### Mean nearest-neighbour distance of YIn3 (Cu3Au type) tuned by biaxial strain in the (001) plane

The question was at which biaxial strain in the (001) plane the mean nearest-neighbour distance of YIn3 (Cu3Au type) came to 3.23 Å, within 0.01 Å. This was answered by PBE calculations in Quantum ESPRESSO. Settings available for the runs: -4.5, -3, -1.5 and 0 %. Nothing in between could be run.

A first calculation at 0 % gave 3.28 Å. Result too high. Because stretching a crystal usually moves its atoms apart, the search moved to -1.5 %, which returned 3.23 Å. The result lay within the tolerance, so the search stopped there.